The question here is which thickness of a film with (110) faces gives ZnTe (zinc blende) an ionisation energy of 5.012 eV, to within 0.002 eV. Calculations with RPBE, run in GPAW 26.7.0, are used to answer it. The geometries come from a prior relaxation with PBEsol, a method other than the one used for the properties. We can perform runs at 4.3, 8.6, 12.9 and 17.2 Å, but at no other settings.

A first calculation at 4.3 Å returns 5.168 eV. The value obtained at the extreme setting used first is too high. This leaves only the settings on one side to be examined, beginning with 12.9 Å, for which the calculation gives 5.011 eV. That is within the tolerance, and no further run is needed.